Task: find which of 8 crystals that contain tellurium has an elastic constant C11 of 66 GPa, within 1 GPa. The elastic constant C11 is calculated for one candidate at a time with PBE+D3 in SIESTA. The table lists the formation energy for each candidate, taken from earlier calculations.

```
candidate   structure  formation energy (eV/atom)
Na2Ag2TeSe       P4mm                      −0.599
Mg4TeSe3        P-43m                      −1.170
Zn4TeSe3        P-43m                      −0.532
BiSbTe2Se         R3m                      −0.245
K2Ag2TeSe        P4mm                      −0.676
Sb2TeSeS          R3m                      −0.260
Li2Ag2TeSe       P4mm                      −0.591
Cd2HgTe3         P3m1                      −0.287
```

For crystals that contain tellurium, the elastic constant C11 is mostly higher where the formation energy is higher, according to earlier results. The next candidate is chosen on this basis.

First, Zn4TeSe3 is calculated. Its elastic constant C11 is 80 GPa. To lower the result, Na2Ag2TeSe is tried, with a lower formation energy of −0.599 eV/atom. It gives 66 GPa. The crystal therefore meets the target 66 GPa, which completes the search.